# Searching among films with (11-20) faces for a target surface energy

Among 17 films with (11-20) faces, we look for a surface energy of 0.49 J/m², within 0.10 J/m². The surface energy of each candidate is calculated in turn, with PET-OMat-S in UPET 0.3.1.

The following table gives the mean nearest-neighbour distance for each candidate, as obtained in earlier calculations.

```
candidate,crystal structure,film,mean nearest-neighbour distance (Å)
BaZrS3(11-20),P3m1,4.5 Å,2.5116
AlB2AsP2(11-20),P3m1,5.2 Å,2.0205
ZrMoN2(11-20),P-6m2,7.5 Å,2.1202
Cd2SeS(11-20),P3m1,4.3 Å,2.5209
Zr2FeRuSe2(11-20),R3m,6.3 Å,2.4822
Cd5SeS4(11-20),R3m,8.5 Å,2.5236
Al3GaBiAs3(11-20),R3m,10.3 Å,2.5103
SrZrBi2(11-20),R-3m,8.6 Å,3.0202
Ni2BiAs(11-20),P-6m2,7.6 Å,2.4450
FeNiAs4(11-20),R-3m,8.2 Å,2.4023
NaScO2(11-20),R-3m,6.3 Å,2.0938
CoCu(11-20),R-3m,8.6 Å,2.4087
YSc(11-20),WC type,5.2 Å,3.2208
Al2CoCu3(11-20),R-3m,3.9 Å,2.4086
Hf2CN(11-20),R-3m,9.7 Å,2.1860
FeCo2(11-20),P-6m2,7.3 Å,2.3567
TiWCN(11-20),P3m1,8.7 Å,2.0873
```

Earlier results for films with (11-20) faces suggest a trend: a larger mean nearest-neighbour distance usually comes with a lower surface energy. The choice of candidates follows this trend. Our first calculation is for CoCu(11-20), with a result of 2.01 J/m². The result is above the target, so the next candidate should have a larger mean nearest-neighbour distance. We take SrZrBi2(11-20), whose mean nearest-neighbour distance is 3.0202 Å, and get 0.55 J/m². So this crystal fits the target within the tolerance, and we stop here.